# Determination of the biaxial strain in the (001) plane that gives GaIn2As3 (I-4m2) a specified in-plane stress

This memo describes a search for the biaxial strain in the (001) plane at which GaIn2As3 (I-4m2) has an in-plane stress of -2.740 GPa, with a tolerance of 0.300 GPa. The calculations use PBEsol in GPAW 26.7.0. Calculations are available only at the following settings: -3, -1.5, +1.5 and +3 %.

An initial run is made at +1.5 % and gives 1.153 GPa. The value so far is too high. Since more stretching needs more tensile stress, the next run uses -1.5 %, which gives -1.337 GPa.

A linear estimate from the last two runs places the target near -3.2 %. The run is therefore made at -3 %, the closest available setting, and gives -2.811 GPa. The result is close enough to the target, and the search stops after three runs.